Finding the biaxial strain in the (0001) plane that gives Sb2Te3 (R-3m) a wanted mean nearest-neighbour distance

The task: find the biaxial strain in the (0001) plane at which Sb2Te3 (R-3m) has a mean nearest-neighbour distance of 3.053 Å, to within 0.001 Å. Each run is a PBE+D3(BJ) calculation in VASP. Keep in mind that runs can be done at -1, 0, +1 and +2 % and nowhere in between.

The search begins at 0 %, which gives 3.034 Å. Because stretching a crystal usually moves its atoms apart, a value that is too low points to +1 %. That run gives 3.044 Å. A linear estimate from the last two runs points to about +1.9 %, so we run at +2 %, the closest setting, and get 3.054 Å. That is close enough to 3.053 Å, so we stop.